## Selecting among films that contain nitrogen a crystal with a chosen electron affinity

We wish to identify which of 13 films that contain nitrogen comes within 0.100 eV of an electron affinity of 1.930 eV. Each candidate is calculated separately in GPAW 26.7.0 with HSE06@PBE. The geometry of each crystal was fixed in advance by a relaxation with PBE.

Before we begin, it is helpful to see the band gap of each candidate. The values in the table come from earlier calculations.

| candidate | crystal structure | film | band gap (eV) |
|---|---|---|---|
| YInN2(11-20) | R-3m | 6.9 Å | 1.114 |
| NaGe2N3(110) | Cmc2_1 | 15.1 Å | 3.200 |
| Al2GaP2N(100) | I-4m2 | 5.5 Å | 0.930 |
| YAl3N4(100) | C2/m | 14.8 Å | 2.210 |
| CaCN2(11-20) | R-3m | 5.6 Å | 3.505 |
| Cs2SeC2SN2(100) | – | 8 Å, Se at the surface | 4.699 |
| Al2GaInN4(11-20) | P3m1 | 4.9 Å | 2.079 |
| Mg2SiSnN4(100) | I-4 | 4.7 Å | 1.690 |
| InAlN2(11-20) | R3m | 10.0 Å | 1.816 |
| LiZnN(110) | half-Heusler | 7.0 Å | 1.469 |
| GaInN2(11-20) | R3m | 10.2 Å | 1.405 |
| MgGeN2(11-20) | P3m1 | 9.7 Å | 1.856 |
| TaNO(001) | P2_1/c | 5.2 Å | 3.072 |

To choose among the candidates, we can draw on earlier results for films that contain nitrogen. In these, crystals with a larger band gap mostly have a smaller electron affinity. We begin with MgGeN2(11-20). Its electron affinity comes out as 3.910 eV. This is too high, so we next choose a crystal with a larger band gap: CaCN2(11-20), whose band gap is 3.505 eV. It gives 1.418 eV. The last two results define a straight line, which reaches the target at a band gap of approximately 3.166 eV. The remaining candidate nearest to this is NaGe2N3(110), with 3.200 eV, and it gives 2.344 eV. In summary, the search closes without a result. The results so far and the guiding rule point to a band gap between 3.200 eV and 3.505 eV, but no untried candidate lies in that range. Across three runs, the closest value was 2.344 eV, obtained for NaGe2N3(110).